Here the target is a shear modulus of 73.6 GPa, within 3.0 GPa. There are 15 crystals that contain tin to choose from. We work through them one at a time with SevenNet-0 in SevenNet 0.13.0.

The table shows the volume per atom for every candidate, taken from earlier calculations.

<table>
<tr><th>candidate</th><th>volume per atom (Å³)</th></tr>
<tr><td>SnSiO4 (F-43m)</td><td>22.8</td></tr>
<tr><td>TiSi2SnO8 (Pmmm)</td><td>9.8</td></tr>
<tr><td>Sr3Ru2SnO9 (P4/mmm)</td><td>13.1</td></tr>
<tr><td>CaMg2Sn2S5 (I4/mmm)</td><td>22.4</td></tr>
<tr><td>Sn2SeS (R-3m)</td><td>26.4</td></tr>
<tr><td>CuPdSn2 (Pnnm)</td><td>20.1</td></tr>
<tr><td>NiAg2Sn (Pm)</td><td>17.5</td></tr>
<tr><td>HfSnO3 (cubic perovskite)</td><td>14.2</td></tr>
<tr><td>BaCaSn2O6 (Amm2)</td><td>14.1</td></tr>
<tr><td>BaHf2SnO6 (Pmm2)</td><td>14.8</td></tr>
<tr><td>TiSn3Te8 (R-3m)</td><td>33.6</td></tr>
<tr><td>KTlSnF6 (P3m1)</td><td>17.5</td></tr>
<tr><td>SnPb3Se4 (P4/mmm)</td><td>29.5</td></tr>
<tr><td>Ba2RuSnO6 (P4/mmm)</td><td>14.2</td></tr>
<tr><td>Cu3Ag9Sn4 (Pm)</td><td>18.2</td></tr>
</table>

Earlier results for crystals that contain tin show a pattern. Those with a larger volume per atom mostly have a lower shear modulus. This guides our choice.

We begin with SnSiO4. It gives 23.7 GPa.

The value falls short. We choose BaCaSn2O6 next, since its volume per atom, 14.1 Å³, is smaller. It gives 70.8 GPa.

This is the crystal we were looking for.